Goal: find the strain along [11-20] under uniaxial stress at which the band gap of AlGa3O6 (R3) reaches 3.24 eV, within 0.01 eV. We run PBEsol calculations in Quantum ESPRESSO. We can run the calculations only at 0, +1.2, +2.4 and +3.6 %.

We begin with 0 %, which yields 3.32 eV. The value from the first run, at an end of the range, is too high. The search therefore continues on the remaining side with +2.4 %, and the result is 3.15 eV.

From the last two runs a straight line gives roughly +1.1 %. We take +1.2 % as the nearest setting. Result: 3.24 eV. This meets the target of 3.24 eV, so no further runs are needed.